**A screen of crystals that contain indium for a chosen minimum direct gap**

Among 11 crystals that contain indium, we looked for one with a minimum direct gap of 1.12 eV, within 0.10 eV. The minimum direct gap was calculated with G0W0@PBEsol in VASP, candidate by candidate. A prior relaxation with PBE supplied the crystal structures.

For each candidate, the mean atomic mass was known in advance. The table gives it.

| candidate | structure | mean atomic mass (u) |
|---|---|---|
| Sc3InO6 | R3 | 34.6 |
| YScInN3 | P3m1 | 48.5 |
| Y3Sc2InN6 | P3m1 | 46.3 |
| AlInO3 | R3c | 38.0 |
| AlGa2InP4 | Pm | 50.6 |
| GaInP2 | R3m | 61.6 |
| GaInN2 | P3m1 | 53.1 |
| InAlN2 | R3m | 42.5 |
| Al3InN4 | P-6m2 | 31.5 |
| InP | wurtzite | 72.9 |
| Al2InSb3 | Imm2 | 89.0 |

We relied on a trend seen in crystals that contain indium. Where the mean atomic mass was higher, the minimum direct gap was mostly smaller. The next candidate was picked on that basis.

InP was calculated first. The minimum direct gap was 0.92 eV. That was too low. So a crystal with a lower mean atomic mass came next: GaInP2, with 61.6 u. It gave 1.18 eV. The crystal matched the target. We stopped here.